This section locates the biaxial strain in the (001) plane at which the calculated mean nearest-neighbour distance of Zn2SeS (P-4m2) equals 2.358 Å, within 0.002 Å. All runs use LDA in CP2K. Calculations are available only at 0, +1.5, +3 and +4.5 %.

The search begins at 0 %, with a result of 2.339 Å.

+3 % is chosen next because the value is too low and stretching a crystal usually moves its atoms apart. This run gives 2.359 Å.

No further adjustment is required, as this result meets the tolerance.